Which of 12 films with (11-20) faces has an ionisation energy of 3.883 eV, to within 0.050 eV? We calculate the ionisation energy for one candidate at a time, using PBEsol in VASP. For each candidate, the band gap has been calculated before, and we gather these values in the table below.

| candidate | crystal structure | film | band gap (eV) |
|---|---|---|---|
| PbHCl(11-20) | P6_3/mmc | 3.9 Å | 1.08 |
| AlGaBSb3(11-20) | P3m1 | 8.3 Å | 0.42 |
| Ga5As4P(11-20) | R3m | 4.0 Å | 1.56 |
| SrAlSnH(11-20) | P3m1 | 8.9 Å | 0.27 |
| Si4C(11-20) | R3m | 3.5 Å | 0.54 |
| MgZn2HgS4(11-20) | P3m1 | 9.8 Å | 1.78 |
| PbS(11-20) | P6_3mc | 4.1 Å | 1.54 |
| Mg2ZnS3(11-20) | P-3m1 | 7.3 Å | 1.60 |
| ZnSnSb2(11-20) | R3m | 4.4 Å | 0.47 |
| Ga2InAs2P(11-20) | P3m1 | 8.1 Å | 1.07 |
| Hg5Te3Se2(11-20) | R3m | 9.0 Å | 0.58 |
| SrGeTeO6(11-20) | P312 | 5.1 Å | 1.93 |

The search is guided by a trend seen in earlier results for films with (11-20) faces. In these, the ones with a larger band gap mostly have a higher ionisation energy as well. The first candidate is Si4C(11-20), and its ionisation energy comes out as 5.031 eV. We are above the target and therefore move to a smaller band gap. For SrAlSnH(11-20), at 0.27 eV, we find 3.901 eV. With this result the search ends, since the crystal matches the target of 3.883 eV.